Search among nitrogen interstitials in crystals that contain aluminium for a specified defect formation energy

The aim of this search is to identify, among 9 nitrogen interstitials in crystals that contain aluminium, one whose defect formation energy equals -3.915 eV to within 0.200 eV. Each candidate was calculated individually with Quantum ESPRESSO at the PBEsol level. The following table lists, for each candidate, the maximum shift of a host atom established in earlier calculations.

\begin{tabular}{lrrr}
\hline
candidate & crystal structure & defect & max. shift of a host atom (Å) \\
\hline
AlN & wurtzite & N interstitial, cell of 37 atoms & 0.6 \\
Al2PN & R3m & N interstitial, cell of 29 atoms & 0.8 \\
Ti3Al & P6\_3/mmc & N interstitial, cell of 25 atoms & 0.1 \\
InAlN2 & P3m1 & N interstitial, cell of 37 atoms & 0.7 \\
LaAl3Au & I4mm & N interstitial, cell of 26 atoms & 0.3 \\
Al5Ni2 & P6\_3/mmc & N interstitial, cell of 29 atoms & 0.1 \\
AlNiCu & P3m1 & N interstitial, cell of 28 atoms & 0.1 \\
Al2GaN3 & P-3m1 & N interstitial, cell of 25 atoms & 0.6 \\
YSc2Al3N6 & C2 & N interstitial, cell of 37 atoms & 0.7 \\
\hline
\end{tabular}

The choice of the next candidate draws on earlier results for nitrogen interstitials in crystals that contain aluminium, in which a larger maximum shift of a host atom was mostly accompanied by a higher defect formation energy.

For the N interstitial in YSc2Al3N6, taken first, the result is 1.711 eV. As the result exceeds the target, we turned to the N interstitial in Ti3Al, whose maximum shift of a host atom is smaller (0.1 Å). The calculated value is -4.028 eV. This crystal is therefore the one sought, and the search ends here.